Search over biaxial strain in the (110) plane for a target volume per atom in TiVBe4 (F-43m)

The aim here is to find the biaxial strain in the (110) plane at which the volume per atom of TiVBe4 (F-43m) reaches 10.617 Å³ within 0.010 Å³, using CHGNet 0.3.0 calculations in the chgnet package. Runs are available at 0, +0.8, +1.6 and +2.4 % and at no other settings, which means the setting in question can only be one of these.

Starting at 0 %, the calculation gives 10.351 Å³. It is known that stretching a crystal usually gives it more volume. With the current value too low, this pointed the search toward +0.8 %, and the run there gave 10.433 Å³. A straight line through the last two runs reaches the target at about +2.60 %, so the nearest available setting, +2.4 %, is taken next and gives 10.615 Å³. That is close enough to 10.617 Å³ to fall within the tolerance, and no further runs were needed.